For Ti4CN3 (Pmmm), the biaxial strain in the (001) plane that gives a volume per atom of 10.30 Å³, within 0.03 Å³, is sought with MACE-MPA-0 calculations in MACE. Only the settings 0, +1.5, +3 and +4.5 % are available for runs.

The search starts at 0 % and gets 9.64 Å³. The current value is too low. As stretching a crystal usually gives it more volume, the search steps to +3 % and obtains 10.07 Å³. A straight line through the last two runs reaches the target at about +4.6 %. The nearest available setting, +4.5 %, gives 10.29 Å³. That is close enough to 10.30 Å³, within tolerance, so no further run is made.

The runs above, in sequence:

```
strain (%)  volume per atom (Å³)
0                           9.64
3                          10.07
4.5                        10.29
```